Among 8 crystals of space group R-3c that contain iridium, we look for one whose maximum atomic spin moment is 6.93 μB, give or take 0.10 μB, using PBE+U in VASP to calculate one candidate after another. The table shows the volume per atom for every candidate, taken from earlier calculations.

```
candidate	volume per atom (Å³)
Ba3MnIrO6	15.9
Ca3MnIrO6	12.6
Ca3NiIrO6	12.3
GdGa7Ir3	17.5
Sr3MnIrO6	14.2
Mg3FeIrO6	10.7
Sr3CrIrO6	13.8
Ba3NiIrO6	15.6
```

Among crystals of space group R-3c that contain iridium, a larger volume per atom has mostly gone with a larger maximum atomic spin moment in earlier results, and the search uses this to pick candidates.

Calculated first, Ba3MnIrO6 yields a maximum atomic spin moment of 4.51 μB. The value falls short, which calls for a larger volume per atom. Next comes GdGa7Ir3, with 17.5 Å³, and it yields 6.91 μB. This is the crystal the search was looking for, found after two runs.